A search over the biaxial strain in the (001) plane for a wanted band gap of Ba2HfTiO6 (Pmm2)

Target: a band gap of 2.27 eV for Ba2HfTiO6 (Pmm2), within 0.01 eV, reached by adjusting the biaxial strain in the (001) plane. Method: PBEsol, in VASP 6.6.1. We can perform runs at -2.4, -1.2, 0, +1.2 and +2.4 %, but at no other settings.

Run 1 is made at 0 %. It gives 2.34 eV. Since the result is too high and the direction of change is not yet known, a second setting, -2.4 %, is tested. It gives 2.49 eV. The last two runs, joined by a straight line, point to roughly +1.1 %. The closest setting that can be used is +1.2 %, and it yields 2.27 eV. That is within the tolerance, and no further run is needed.